Among 8 elemental crystals, a crystal with a net spin moment per atom of 1.910 μB within 0.080 μB is sought. The net spin moment per atom is calculated for one candidate at a time, with r2SCAN in the unnamed code. The volume per atom of each candidate is known from earlier calculations and is listed below.

| candidate | volume per atom (Å³) |
|---|---|
| Fe (bcc) | 11.73 |
| Co (Fd-3m) | 11.27 |
| Ni (P6_3/mmc) | 10.55 |
| Fe (I-43m) | 12.11 |
| Fe (I4/mmm) | 11.37 |
| Co (I-43m) | 10.86 |
| Ni (R-3m) | 10.55 |
| Co (bcc) | 10.95 |

For elemental crystals, earlier results indicate that the net spin moment per atom is mostly larger where the volume per atom is larger. Candidates are chosen accordingly. The search starts with Fe (I-43m), which gives 2.712 μB. As the last value lies above the target, Fe (bcc), with a smaller volume per atom of 11.73 Å³, follows. It yields 2.620 μB. With the result too high, Co (Fd-3m) is calculated next, as its volume per atom of 11.27 Å³ is smaller. The value obtained is 1.866 μB. This crystal is therefore the one sought, and the search ends after three runs.